The search for a given band gap among crystals of space group Cm

Which of 9 crystals of space group Cm has a band gap of 2.02 eV, within a tolerance of 0.08 eV? To answer this, the band gap of individual candidates is calculated in turn with LDA in GPAW. Values of the mean nearest-neighbour distance, obtained in earlier calculations, are available for all candidates and are given below.

```
candidate     mean nearest-neighbour distance (Å)
AlGa3AsP3                                  2.3619
GeSnC2                                     2.0119
AlBP2                                      2.0601
ZnInCuSe3                                  2.4001
Cs2Sn2Br3Cl3                               2.9587
SiGe6C3                                    2.0466
ScGaN2                                     1.9781
Zn4Se3S                                    2.3502
ScGa3N4                                    1.9666
```

Earlier results for crystals of space group Cm show that those with a larger mean nearest-neighbour distance mostly have a smaller band gap. This tendency guides the choice of candidates here.

1. The first candidate is ZnInCuSe3, with a band gap of 0.00 eV.
2. To raise the result, a candidate with a smaller mean nearest-neighbour distance is selected, namely ScGa3N4 (1.9666 Å). It yields 2.27 eV.
3. A straight line through the last two results places the target at a mean nearest-neighbour distance of about 2.0143 Å. Of the remaining candidates, GeSnC2 comes nearest, with 2.0119 Å, and it gives 2.06 eV.

The deviation from the target lies within the tolerance. This crystal is accordingly the one sought, found after three runs.